**Finding the biaxial strain in the (0001) plane that gives Zn3HgS4 (P3m1) a target band gap**

For Zn3HgS4 (P3m1), the biaxial strain in the (0001) plane is varied until the band gap reaches 2.08 eV within 0.01 eV. All runs use TASK in VASP 6.6.1. A prior relaxation with r2SCAN provided the crystal structures for these calculations. The workflow accepts -2, -1, 0, +1 and +2 % as settings and no others.

A first calculation at 0 % gives 2.05 eV.

This is too low, and one run does not show which way to go. A second run at +1 % gives 2.08 eV.

At +1 % the value is 2.08 eV, which meets the target. The search ends after two runs.